Matching a target elastic constant C44 among crystals of space group P3m1 that contain oxygen

Using PBE in VASP, we calculate the elastic constant C44 of 11 crystals of space group P3m1 that contain oxygen one after another until one reaches 62.2 GPa within 2.0 GPa. The table below lists the formation energy of each candidate from earlier calculations.

| candidate | formation energy (eV/atom) |
|---|---|
| CaTiTeO2 | −2.2688 |
| MnZnSO | −0.9709 |
| La2LuYO6 | −3.4615 |
| MgZn2HgO4 | −1.3883 |
| MgZnCd2O4 | −1.4807 |
| In2CO | −0.0830 |
| LiYSeO | −2.1785 |
| MgZnO2 | −2.0519 |
| CaTiSO2 | −2.5175 |
| GdLuO3 | −3.5218 |
| CaTiSeO2 | −2.4443 |

The choice follows a trend from earlier results for crystals of space group P3m1 that contain oxygen: those with a higher formation energy mostly show a lower elastic constant C44.

1. The search begins with MgZn2HgO4, which yields 22.3 GPa.
2. The value falls short of the target, and we choose La2LuYO6, whose formation energy is lower at −3.4615 eV/atom. It gives 61.2 GPa.

This crystal therefore matches the target of 62.2 GPa, and the search stops after two runs.